Strain along [100] under uniaxial stress as a means of setting the minimum direct gap of BiBrO (P4/nmm)

We determine the strain along [100] under uniaxial stress at which the minimum direct gap of BiBrO (P4/nmm) reaches 3.07 eV to within 0.01 eV, using HSE03 calculations in VASP. Prior to these calculations, all structures were relaxed using r2SCAN+D3(BJ). No settings other than -0.75, 0, +0.75 and +1.5 % were included in the calculations.

A first run is performed at −0.75 % and gives 3.10 eV.

With the extreme setting yielding an excessive value in the first run, the remaining candidates all lie on a single side. The subsequent calculation at 0 % returns 3.07 eV. The target is reproduced within the tolerance, and the search terminates at this point.